The question now is at which pressure the lattice parameter c of ZrHfV2Si4 (Pmm2) reaches 4.750 Å, to within 0.006 Å. I answer it with r2SCAN calculations in GPAW. Runs are possible at 0, 2.5, 5 and 10 GPa, and at no other settings.

To start, I take 0 GPa and get 4.818 Å. The value so far is too high. Since pressure usually shortens the lattice parameters, I move to 2.5 GPa, which gives 4.784 Å.

If the value changed linearly, the target would be reached at about 5.0 GPa. The closest available setting is 5 GPa. It gives 4.751 Å. That is within the tolerance, so I stop here.